**Finding the share of Si replaced by Ge that gives Si2N2O (Cmc2_1) a chosen density**

This example asks at which share of Si replaced by Ge the density of Si2N2O (Cmc2_1) equals 2.697 g/cm³, to within 0.090 g/cm³. We answer it by calculations in MACE 0.3.16 with MACE-MPA-0. Calculations are available only at the following settings: 0, 25, 50, 75 and 100 %.

The first run, at 50 %, gives 3.633 g/cm³. The value is too high. Since one run cannot tell us in which direction to move, we try a second setting, 25 %, and obtain 3.209 g/cm³. Since the last step helped but did not go far enough, the next run is at 0 %. It gives 2.728 g/cm³. With this, the target of 2.697 g/cm³ is met within the tolerance, and the search is complete.